We determine at what biaxial strain in the (110) plane the maximum atomic spin moment of TiCrN2 (P4/mmm) comes to 2.49 μB within a tolerance of 0.01 μB. The calculations are carried out with r2SCAN+rVV10 in VASP. The structures used here were not relaxed in the present calculations but had previously been relaxed with PBEsol. Runs are available at -2.4, -1.2, 0, +1.2 and +2.4 % and at no other setting.

The search opens with a run at 0 %, which gives 2.56 μB.

The result lies above the target. One run alone does not reveal the direction in which to move, so we try -2.4 % next and obtain 2.49 μB.

The target of 2.49 μB is thus met within the tolerance, which concludes the search.